**Setting the mean nearest-neighbour distance of Ni3S4 (Fd-3m) by adjusting the biaxial strain in the (001) plane**

At what biaxial strain in the (001) plane does Ni3S4 (Fd-3m) reach a mean nearest-neighbour distance of 2.186 Å, to within 0.001 Å? Calculations with SevenNet-l3i5 in SevenNet answer this. The runs are restricted to -2.4, -1.6, -0.8 and 0 %. No other settings can be used.

The first run, at 0 %, gives 2.205 Å. The current value is too high. It is known that stretching a crystal usually moves its atoms apart, so -1.6 % is the sensible next step. The run at -1.6 % gives 2.192 Å.

A straight line through the last two runs reaches the target at about -2.34 %. The nearest available setting is -2.4 %, which gives 2.186 Å. This meets the target of 2.186 Å within the tolerance, so no further runs are needed.

For reference, all runs are set out here in chronological order.

```json
[
  {"strain (%)": 0, "mean nearest-neighbour distance (Å)": 2.205},
  {"strain (%)": -1.6, "mean nearest-neighbour distance (Å)": 2.192},
  {"strain (%)": -2.4, "mean nearest-neighbour distance (Å)": 2.186}
]
```